# Reaching a chosen mean nearest-neighbour distance in NiO2 (single layer) by adjusting biaxial strain in its plane

The question here concerns NiO2 (single layer): what biaxial strain in its plane brings its mean nearest-neighbour distance to 1.870 Å, give or take 0.002 Å? Calculations with PW91, carried out in GPAW, provide the answer. In answering it, we can draw only on calculations at -1.5, 0, +1.5 and +3 %, the settings at which runs are possible.

We begin at 0 %, where the calculation yields 1.882 Å.

The result up to this point is too high. It is known that stretching a crystal usually moves its atoms apart, so the setting has to be shifted accordingly, and with -1.5 % the calculation gives 1.871 Å.

Since this is within the tolerance, no further runs are needed, and the search ends after two runs.